Which of 9 crystals of space group I4/mmm has a mean nearest-neighbour distance of 2.616 Å, within 0.020 Å? The mean nearest-neighbour distance is calculated for one candidate at a time, with PBE in SIESTA. Known beforehand is the mean atomic mass of each candidate:

| candidate | mean atomic mass (u) |
|---|---|
| ZrTi3N4 | 36.36 |
| CaFe2P2 | 42.74 |
| SrFe2P2 | 52.25 |
| Ta2CuRu | 131.63 |
| Fe4CoPt3 | 108.44 |
| BaFe2P2 | 62.19 |
| Al2Ru | 51.68 |
| Re3Mo | 163.65 |
| Mg3Cu2O5 | 28.00 |

The choice is guided by earlier results. In crystals of space group I4/mmm, a higher mean atomic mass mostly comes with a larger mean nearest-neighbour distance.

1. For ZrTi3N4, the first candidate, the calculation gives 2.164 Å.
2. The value is below the target. Next is Ta2CuRu, with a higher mean atomic mass of 131.63 u. It gives 2.777 Å.
3. The linear estimate is a mean atomic mass of about 106.61 u. Nearest among the rest is Fe4CoPt3, with 108.44 u. Its result is 2.628 Å.

The result matches 2.616 Å within the tolerance. The search among the crystals stops here.